## Finding a crystal with a chosen minimum direct gap among crystals of three elements

Calculations with PBE in GPAW are used to find, among 12 crystals of three elements, one whose minimum direct gap is 3.50 eV within 0.20 eV. Candidates are taken one at a time. Earlier calculations provide the formation energy of every candidate, as listed in the following table.

```
candidate         formation energy (eV/atom)
CdHg5Se6 (C2)                          -0.26
Pb5TeS4 (C2/m)                         -0.50
PbTiO3 (P4/mbm)                        -2.25
Cd2B2O5 (P-1)                          -1.84
ZnSO4 (Pnma)                           -1.36
YOF (R-3m)                             -3.89
HfZnO3 (R3c)                           -2.57
SnPbB12 (P4/mmm)                        0.15
CsAg3O2 (P-3m1)                        -0.43
K2HCl (P4/mbm)                         -1.01
Pb3Te2S (I4/mmm)                       -0.40
Si3CO8 (Fmm2)                          -2.13
```

For crystals of three elements, previous results indicate that the formation energy and the minimum direct gap tend to move in opposite directions, a higher formation energy mostly accompanying a smaller minimum direct gap. The next candidate is chosen with this in mind.

The first candidate is Pb3Te2S, with a minimum direct gap of 0.34 eV. The result is below the target, which points to a crystal with a lower formation energy. HfZnO3, whose formation energy is -2.57 eV/atom, gives 3.42 eV. Being within the tolerance, this crystal satisfies the search, and no further candidates are examined.